The task is to find the share of Ru replaced by Os at which TaRu (Imma) has a volume per atom of 15.890 Å³, to within 0.006 Å³, using calculations with PET-MAD-S 1.6 in UPET. The set of possible settings is fixed: runs can be made at 0, 25, 50, 75 and 100 %, but not at any other value.

We begin with a run at 50 %, which gives 15.944 Å³. This is too high, and from a single run we cannot tell which way to go, so we make a second run at 25 %. It gives 15.910 Å³. A straight line through the last two runs reaches the target at about 10 %. The nearest available setting is 0 %, and it gives 15.887 Å³. This result is within the tolerance, which completes the search.